## Crystals that contain phosphorus: which one has the wanted minimum direct gap

Which of 11 crystals that contain phosphorus has a minimum direct gap of 4.837 eV, within 0.060 eV? Candidates are calculated one at a time with LDA using Quantum ESPRESSO 7.5.

For reference, the table gives the formation energy of all candidates. The numbers are from earlier calculations.

| candidate | structure | formation energy (eV/atom) |
|---|---|---|
| Ga5InAs3P3 | P3m1 | -0.300 |
| IrPS | Pmn2_1 | -0.878 |
| InB2PN2 | P3m1 | -0.293 |
| Ga3SbP2 | I-4m2 | -0.252 |
| Al3As2P | I-4m2 | -0.506 |
| AlIn7As2P6 | Pm | -0.246 |
| Al5As4P | I-4 | -0.494 |
| AlGa3P4 | Cm | -0.449 |
| AlIn6P7 | I-4m2 | -0.262 |
| GaPO4 | P3_121 | -2.433 |
| In4AsP3 | Amm2 | -0.207 |

The choice of candidate relies on earlier results for crystals that contain phosphorus. In those results, the minimum direct gap is mostly smaller where the formation energy is higher.

1. The first crystal tried is IrPS, with a minimum direct gap of 1.550 eV.
2. This lies below the target. Next is GaPO4, whose formation energy is lower, at -2.433 eV/atom. Its result is 4.806 eV.

This crystal meets the target. No further candidates were checked.